Selecting from crystals of space group Pmmm by transverse speed of sound

Using MACE 0.3.16 with MACE-MPA-0, we calculate the transverse speed of sound of one candidate at a time until one of the 14 crystals of space group Pmmm comes within 0.1 km/s of 3.6 km/s.

The table below lists the mean atomic mass of each candidate, which is already known.

| candidate | mean atomic mass (u) |
|---|---|
| TiTaAl2 | 71 |
| MnNiPdPt | 104 |
| Mn2Ni4PdPt | 81 |
| Mn2Fe3Co3 | 57 |
| Ta2CuAu | 156 |
| TiCoCu2 | 58 |
| MgZnCu2O4 | 35 |
| HfSi2GeO8 | 36 |
| Ni7Cu4PdSn4 | 78 |
| Sr2ScMnO5F | 37 |
| FeCoNiPd | 70 |
| Mn2AlCu | 50 |
| Sn2Pb2Te3Se | 139 |
| Ti2TaNbO8 | 41 |

For crystals of space group Pmmm, earlier results give a useful rule: the mean atomic mass and the transverse speed of sound mostly move in opposite directions, so a higher mean atomic mass points to a lower transverse speed of sound. We let this guide the search.

For HfSi2GeO8, our first candidate, the calculation gives 4.7 km/s.

The result is above the target, so the next candidate should have a higher mean atomic mass. We take Mn2Ni4PdPt, whose mean atomic mass is 81 u, and get 2.9 km/s.

That is too low, so we turn to a crystal with a lower mean atomic mass: Mn2AlCu, with 50 u. It gives 3.1 km/s.

We fell short, so next comes Sr2ScMnO5F, whose mean atomic mass of 37 u is lower. Its result is 4.2 km/s.

A linear estimate from the last two results points to a mean atomic mass near 44 u. The closest remaining candidate is Ti2TaNbO8 (41 u), which gives 3.6 km/s.

This result agrees with 3.6 km/s within the tolerance, and the search ends with this crystal after five runs.